**A target density among crystals that contain vanadium**

Which of 8 crystals that contain vanadium has a density of 6.791 g/cm³, within 0.100 g/cm³? The density is calculated for one candidate at a time with PBEsol in VASP.

The mean atomic mass of each candidate is already known:

| candidate | mean atomic mass (u) |
|---|---|
| Li4VO4 (I-4) | 15.9 |
| TaVCdO6 (Cm) | 48.9 |
| VWC2 (P3m1) | 64.7 |
| ZrVRuN3 (P-6) | 47.5 |
| ScVGe4 (F222) | 64.4 |
| TaNb2VAs2P2 (Pmm2) | 78.7 |
| TiV2MoN4 (P3m1) | 37.7 |
| LuVMo2 (P2/m) | 104.5 |

In earlier results on crystals that contain vanadium, the density was mostly higher for those with a higher mean atomic mass. This trend guides the choice.

The first calculation, for Li4VO4, gives a density of 2.130 g/cm³. The result lies below the target. A crystal with a higher mean atomic mass comes next, VWC2 (64.7 u), and gives 9.079 g/cm³. Drawing a straight line through the last two points gives a mean atomic mass of about 48.6 u for the target. TaVCdO6, with 48.9 u, is the nearest remaining candidate and gives 6.478 g/cm³. The last result is below the target, so ScVGe4 follows, whose mean atomic mass of 64.4 u is higher. It yields 6.751 g/cm³. With this result, the crystal fits the target of 6.791 g/cm³, and no further candidates are needed. The search took four runs.